**Finding the strain along [1-100] under uniaxial stress that gives MgZn5O6 (P3m1) the wanted transverse strain**

The transverse strain of MgZn5O6 (P3m1) depends on the strain along [1-100] under uniaxial stress. Target: −0.56 %, tolerance 0.10 %. Each run is a PET-MAD-S 1.6 calculation in UPET. Runs are possible at -3, -1.5, +1.5 and +3 % only.

First run, at −3 %: 1.09 %. It is known that a crystal that is stretched in one direction usually shrinks across it. The value is too high, so +1.5 % is the next setting. It gives −0.56 %. The run at +1.5 % gives −0.56 %. This is within tolerance. Done in two runs.